# Matching a prescribed exciton binding energy within crystals of three elements

Which of 9 crystals of three elements has an exciton binding energy of 1.661 eV, to within 0.040 eV? The exciton binding energy is obtained candidate by candidate from HSE06+BSE calculations in VASP 6.6.1. All structures had been relaxed with r2SCAN prior to the calculations reported here. The refractive index at 589 nm with excitons of every candidate is known from earlier calculations and is given in the following table.

```
candidate         structure  refractive index at 589 nm, with excitons
Hf3TiO8                Immm                                      2.229
Ba3P2O8                R-3m                                      1.861
SnSiO4                 P312                                      1.689
NaIO3                  P6_3                                      1.864
LiAlO2                 R-3m                                      1.794
ZrHfO4                   Pc                                      2.299
Sc2Ge2O7               C2/m                                      1.958
ZnAgF3     cubic perovskite                                      1.656
CaMgO2                 Pmmn                                      1.897
```

Among crystals of three elements, a higher refractive index at 589 nm with excitons has in earlier results mostly gone together with a smaller exciton binding energy, and the selection follows this relation. Calculated first, CaMgO2 has an exciton binding energy of 0.665 eV. The value lies below the target. The search therefore moves to ZnAgF3, with a lower refractive index at 589 nm with excitons of 1.656, and obtains 1.637 eV. This crystal is therefore the one sought, and the search ends.